**Which of the crystals of four elements has the wanted effective electron mass**

Question: which of 8 crystals of four elements has an effective electron mass of 0.342 mₑ, within 0.020 mₑ? Method: PBE+D3 in SIESTA 5.4.2, one candidate per run.

Earlier calculations give the band gap of each candidate. They are listed below.

| candidate | band gap (eV) |
|---|---|
| BaCaCl2F2 (R3m) | 6.0 |
| Ga3In5Se5S3 (Pm) | 0.5 |
| Mg2CdHg2S5 (I-4m2) | 1.1 |
| Be3Cd4Te6Se (Cm) | 1.4 |
| Ba3In2S3O3 (Imm2) | 0.6 |
| CsNaH2O2 (Pm) | 2.5 |
| Si2SnS3O3 (P1) | 1.7 |
| BeGeAsP (I2_12_12_1) | 0.8 |

For crystals of four elements, the band gap and the effective electron mass mostly rise together. Earlier results show this. The choice of the next candidate follows it.

The search starts with Ga3In5Se5S3. The result is 0.094 mₑ. The value falls short. Moving to a larger band gap, the next candidate is CsNaH2O2 (2.5 eV). It gives 0.490 mₑ. A linear estimate from the last two results gives a band gap of about 1.8 eV. The closest remaining candidate is Si2SnS3O3, at 1.7 eV. The result is 0.516 mₑ. Si2SnS3O3 did not behave as the rule of thumb expects. Its result went further from the target. So the band gap alone does not decide. We need to come down, so we choose BeGeAsP, whose band gap is smaller, at 0.8 eV. This gives 0.330 mₑ. The crystal meets the target. No further candidates are needed.